Which of the single layers meets a target ionisation energy

Calculations with r2SCAN in GPAW 26.7.0 search 10 single layers for an ionisation energy of 6.0 eV, within 0.1 eV, one candidate at a time. A prior relaxation with PBEsol supplies the crystal structures for these calculations.

Earlier calculations give the band gap of each candidate, as the table below lists.

```
candidate    band gap (eV)
ZnPbCl6              2.139
Pb2TeSe              1.130
ZnGeCl6              3.059
ZnSiCl6              4.399
AlGaPBr              0.678
Zr2Hf2Se5S3          0.870
InSe                 2.115
Zr2Hf2Se3S5          0.919
Bi2Se3               1.211
ZnSnCl6              3.635
```

Earlier results indicate that, within single layers, the ionisation energy is mostly higher where the band gap is larger. This trend guides the selection. The search starts with ZnSnCl6, whose ionisation energy comes out at 8.3 eV. That is too high, so the next candidate has a smaller band gap: Bi2Se3, at 1.211 eV. It gives 6.2 eV. A linear estimate calls for a band gap of about 0.980 eV. The nearest candidate still untried is Zr2Hf2Se3S5, at 0.919 eV, and its result is 6.2 eV. Too high, so we pick a crystal with a smaller band gap. The choice is AlGaPBr, at 0.678 eV, which gives 5.6 eV. The last two results, joined by a straight line, reach the target at a band gap of about 0.839 eV. Next comes Zr2Hf2Se5S3, the closest left at 0.870 eV, which gives 6.0 eV. With this result, the search has found the crystal it looks for.